Calculations with PBEsol in VASP 6.6.1 are used to search 17 crystals of four elements. The target is a maximum zone-centre phonon frequency without LO shift of 255.27 cm⁻¹, with a tolerance of 20.00 cm⁻¹. One candidate is calculated at a time.

The mean nearest-neighbour distance of each candidate is known from earlier calculations. The values are listed below.

```
candidate           mean nearest-neighbour distance (Å)
La2AlGaO6 (I4/m)                                   2.02
AlTlSeS (R3m)                                      2.67
Ba2BiAsO6 (Fm-3m)                                  2.13
GaIn4As4P (R3m)                                    2.55
ScGaCu2O4 (P-3m1)                                  1.88
NbAlCoIr (P4mm)                                    2.54
SiGeSn2O8 (P2/m)                                   1.88
GaBAsP (Pmm2)                                      2.14
Na2LiCuSe2 (P-6m2)                                 2.63
ScPb2BiO6 (Amm2)                                   2.13
CoNiSiGe (P2_1/m)                                  2.28
ZrHfTi2O8 (P422)                                   1.92
BaPd2GeP (P4mm)                                    2.69
ScCdPS (R3m)                                       2.48
BaGe2PbO6 (Fm-3m)                                  2.10
BeCdTeSe (Pmm2)                                    2.43
AlB4As2P3 (R3m)                                    2.03
```

We draw on earlier results for crystals of four elements. In these, a larger mean nearest-neighbour distance usually comes with a lower maximum zone-centre phonon frequency without LO shift. The search is guided accordingly.

1. First, GaBAsP is calculated. Its maximum zone-centre phonon frequency without LO shift is 641.33 cm⁻¹.
2. The value is too high. A larger mean nearest-neighbour distance is called for, so BaPd2GeP comes next (2.69 Å). The result is 260.87 cm⁻¹.

This meets the target. The value for BaPd2GeP is 260.87 cm⁻¹, close enough to 255.27 cm⁻¹. The search took two runs.